**Finding the strain along [11-20] under uniaxial stress at which TaTe2 (R-3m) reaches a target transverse strain**

The question for TaTe2 (R-3m) is this: at which strain along [11-20] under uniaxial stress does its transverse strain come to -0.273 %, within 0.050 %? Calculations with PBE+D3(BJ) in VASP 6.6.1 will tell us. Here the choice is limited: a run can be performed at -3, -1.5, +1.5 and +3 %, and at no other setting.

Starting at -1.5 %, we obtain 0.298 %. To correct a value that is too high, we use the fact that a crystal that is stretched in one direction usually shrinks across it. It points to +1.5 % as the next setting, for which we find -0.257 %. The result therefore lies close enough to the target of -0.273 %, and we stop after two runs.